The aim is a mean nearest-neighbour distance of 2.5172 Å for HfTi7Si7Ge (Pm), with a tolerance of 0.0020 Å. The required biaxial strain in the (001) plane is located by a series of PET-OMat-S calculations in UPET 0.3.1. The settings considered here are restricted to 0, +1.5, +3 and +4.5 %.

At +4.5 %, a value of 2.5394 Å is obtained. It is known that stretching a crystal usually moves its atoms apart. With the current value too high, the calculation was therefore repeated at +3 %, which yielded 2.5302 Å. A straight line through the last two runs reaches the target at about +0.9 %. The nearest available setting, +1.5 %, gives 2.5212 Å. The last step went in the right direction but not far enough, so 0 % is tried next. It gives 2.5102 Å. The search therefore ends without a suitable setting. Although 2.5172 Å is bracketed by the results for 0 % and +1.5 %, neither is close enough. +1.5 % comes nearest, giving 2.5212 Å. By linear interpolation, the target would be reached at about +1.0 %.